Question: which biaxial strain in the (0001) plane brings the volume per atom of In3Ag7 (P3m1) to 19.00 Å³, within 0.02 Å³? We use PBE+D3(BJ) calculations in VASP to find out. Only the settings -2.25, -1.5, -0.75 and 0 % can be used for the runs.

At -1.5 %, the first run gives 18.85 Å³. The current value is too low. Because stretching a crystal usually gives it more volume, the next setting is 0 %. This run gives 19.15 Å³. We draw a straight line through the last two results. It meets the target at about -0.75 %. We run at -0.75 %, the closest setting we have, and get 18.99 Å³. The result is within the tolerance. The search is done.